Search of crystals of space group P3m1 that contain arsenic for a given lattice parameter a

Target: a lattice parameter a of 3.6989 Å within 0.0200 Å, among 11 crystals of space group P3m1 that contain arsenic. Each candidate is calculated in turn with r2SCAN in the unnamed code. The candidates, with their known mean atomic mass:

\begin{tabular}{lr}
\hline
candidate & mean atomic mass (u) \\
\hline
GaB2SbAs2 & 60.5 \\
Al2GaAs2P & 50.8 \\
Y3Sc2InAs6 & 76.7 \\
CoNiAsP & 55.9 \\
Al3Sb2As & 66.6 \\
Al2GaSb2As & 73.7 \\
Ga6Sb2AsP3 & 69.1 \\
YAlAsN & 51.2 \\
Ga2SbAsN2 & 60.7 \\
Ga3InSb2As2 & 89.7 \\
AlGaIn4As6 & 83.8 \\
\hline
\end{tabular}

The choice is guided by earlier results for crystals of space group P3m1 that contain arsenic: where the mean atomic mass is higher, the lattice parameter a is mostly larger as well.

For Ga3InSb2As2, the first candidate, the lattice parameter a is 4.2336 Å. Since the value is too high, the search moves to a lower mean atomic mass: Ga2SbAsN2 (60.7 u), giving 3.7972 Å. A linear estimate from the last two results places the target near a mean atomic mass of 54.2 u. The closest remaining candidate is CoNiAsP, at 55.9 u, giving 3.4640 Å. By a straight line through the last two results, the target lies at a mean atomic mass of about 59.3 u. GaB2SbAs2 (60.5 u) is nearest and yields 3.7003 Å. The result is within the tolerance, and this crystal is the one sought.